# Setting the minimum optical phonon frequency of ScAlN2 (Pna2_1) by adjusting the biaxial strain in the (100) plane

We want the biaxial strain in the (100) plane at which ScAlN2 (Pna2_1) has a minimum optical phonon frequency of 143.1 cm⁻¹, give or take 1.0 cm⁻¹, and find it with PBEsol in the unnamed plane-wave code. The set of possible runs is fixed: -2.25, -1.5, -0.75 and 0 %.

The first run, at 0 %, gives 151.4 cm⁻¹. The first setting tried sits at the edge of the range, and the result was too high. Only settings on one side are left to try. −1.5 % comes next and yields 133.3 cm⁻¹. A linear estimate from the last two runs gives about −0.69 %. The nearest setting we can use is −0.75 %, and it yields 142.5 cm⁻¹. The result lies within the tolerance, which ends the search after three runs.